The volume per atom of Ga2InB3N6 (P3m1) as a function of pressure

Calculations with PBE, done in VASP 6.6.1, are used to find the pressure at which the volume per atom of Ga2InB3N6 (P3m1) comes to 9.20 Å³, within a tolerance of 0.01 Å³. For reference, the available settings are 0, 1.5, 3 and 4.5 GPa, and no others.

Starting at 0 GPa, the calculation gives 9.40 Å³. The value so far is too high. Since pressure lowers the volume per atom, the next run moves to 1.5 GPa, which gives 9.33 Å³. A straight line through the last two runs reaches the target at about 4.3 GPa. The nearest available setting is 4.5 GPa, which gives 9.20 Å³. This lies within the tolerance, so the search ends after three runs.